A search of films that contain strontium by surface energy

There are 9 films that contain strontium to choose from. The target is a surface energy of 1.187 J/m², with a tolerance of 0.030 J/m². The candidates are calculated one after another with MACE-MPA-0+D3(BJ) in MACE 0.3.16. We begin with known values. The following table gives the mean nearest-neighbour distance of each candidate from earlier calculations.

<table>
<tr><th>candidate</th><th>crystal structure</th><th>film</th><th>mean nearest-neighbour distance (Å)</th></tr>
<tr><td>SrSi2(001)</td><td>P4_132</td><td>8.1 Å</td><td>2.636</td></tr>
<tr><td>Sr4Bi2O(100)</td><td>I4/mmm</td><td>5.1 Å</td><td>2.798</td></tr>
<tr><td>BaSr4O5(010)</td><td>Immm</td><td>5.2 Å</td><td>2.454</td></tr>
<tr><td>Sr2TaGaO6(100)</td><td>I4/m</td><td>8.3 Å</td><td>2.037</td></tr>
<tr><td>SrMg2CO(11-20)</td><td>P3m1</td><td>5.6 Å</td><td>2.192</td></tr>
<tr><td>Sr2ZrTiO6(100)</td><td>I4/m</td><td>8.5 Å</td><td>2.062</td></tr>
<tr><td>SrTiO3(100)</td><td>I4/mcm</td><td>5.6 Å</td><td>1.970</td></tr>
<tr><td>BaSrZr2O6(100)</td><td>I-42m</td><td>8.8 Å</td><td>2.161</td></tr>
<tr><td>Sr2ZrSnO6(100)</td><td>I4/m</td><td>11.6 Å</td><td>2.139</td></tr>
</table>

Earlier results for films that contain strontium show a trend. Those with a larger mean nearest-neighbour distance mostly have a lower surface energy. We use this to guide the choice.

1. The first candidate is SrSi2(001). Its surface energy comes out as 0.991 J/m².
2. The last result is below the target. So I looked for a smaller mean nearest-neighbour distance. BaSr4O5(010) has a mean nearest-neighbour distance of 2.454 Å and gives 0.639 J/m².
3. The result for BaSr4O5(010) moved away from the target, against the rule of thumb. So the mean nearest-neighbour distance is not all that counts. The search continues. Since the value is too low, the search moves to a smaller mean nearest-neighbour distance. The next candidate is SrTiO3(100), with 1.970 Å. It gives 1.187 J/m².

This crystal meets the target. No further candidates need to be checked.